## Volume per atom of CaClF (P4/nmm) as a function of share of Ca replaced by Ba

Which share of Ca replaced by Ba gives CaClF (P4/nmm) a volume per atom of 18.03 Å³, within 0.40 Å³? Runs with PET-MAD-S 1.6 in UPET settle it. The available settings are 0, 25, 50, 75 and 100 %, and no others can be run.

Starting at 75 % gives 22.19 Å³. The value is above the target. With one run the direction is unknown, so a second run follows at 50 %. It gives 20.87 Å³.

Right direction, too short a step. The next run goes on to 25 % and gives 18.99 Å³. The direction holds, so the next run continues to 0 %. It gives 17.17 Å³. No available setting reaches 18.03 Å³ within the tolerance. The results for 0 % and 25 %, which are neighbours, enclose it. Of these, 0 % is closer, giving 17.17 Å³. Drawing a straight line between them, the target is met near 12 %.